Calculations with LDA in SIESTA 5.4.2 are made, candidate by candidate, to find which of 13 crystals that contain tungsten reaches a minimum direct gap of 2.787 eV within 0.090 eV. Structural relaxation had been carried out separately, with PBEsol, prior to these calculations. The mean atomic mass is already known for each candidate and is listed below.

```
candidate	structure	mean atomic mass (u)
HfWO5	I4mm	63.19
CdWF6	R-3	51.28
WO3	P-42_1m	57.96
WSe3	P4/mbm	105.19
W3MoO12	Pmm2	52.47
Sr2MgWO6	I4/m	47.94
In6WO12	R-3	56.04
WSnO5	I4mm	54.65
ZnWO4	P2/c	52.20
Na6WSiO8	P2	29.87
LiGaW2O8	P2/c	47.69
WPbS4	I4_1/a	86.55
CsNbWO6	Imma	56.18
```

Earlier results for crystals that contain tungsten show that those with a higher mean atomic mass mostly have a smaller minimum direct gap. For crystals that contain tungsten, this is used to guide the choice.

Calculation of the first candidate, W3MoO12, yields 0.174 eV.

As the last value lies below the target, Na6WSiO8, with a lower mean atomic mass of 29.87 u, follows. It yields 2.948 eV.

A higher mean atomic mass is sought because the last value is too high. The candidate LiGaW2O8 (47.69 u) is taken and gives 3.065 eV.

For LiGaW2O8, the result departs from the target, against the expected tendency. This shows that more than the mean atomic mass is involved. The search proceeds. As the last value lies above the target, ZnWO4, with a higher mean atomic mass of 52.20 u, follows. It yields 2.803 eV.

The target of 2.787 eV is met, so this is the crystal that was looked for.